Using PBE+D3(BJ) in SIESTA, we calculate the minimum direct gap of 12 crystals that contain aluminium one by one until a value of 4.0 eV, within 0.1 eV, is found. For each candidate, the mean atomic mass is available in advance, as listed below.

\begin{tabular}{lr}
\hline
candidate & mean atomic mass (u) \\
\hline
GaAlSb2 (P3m1) & 85 \\
Al2Se3 (P-3m1) & 58 \\
Al2GaInO6 (Cm) & 33 \\
AlInO3 (R-3c) & 38 \\
Al2CS (P3m1) & 25 \\
AlInAs2 (Pmn2\_1) & 73 \\
AlB7N8 (Cmm2) & 13 \\
Al7SbAs2P4 (Cm) & 42 \\
AlGaO3 (Cm) & 29 \\
Al8As3P5 (Pm) & 37 \\
AlAgO2 (P6\_3/mmc) & 42 \\
Al2Ga2Sb3As (Fmm2) & 79 \\
\hline
\end{tabular}

Earlier results for crystals that contain aluminium link a higher mean atomic mass to a smaller minimum direct gap in most cases, and the candidates are chosen accordingly.

The calculation begins with Al2GaInO6 and yields 2.2 eV.

Being below the target, the result calls for a lower mean atomic mass. The next candidate, AlB7N8 at 13 u, gives 4.0 eV.

It is the crystal that was looked for, and the search ends here.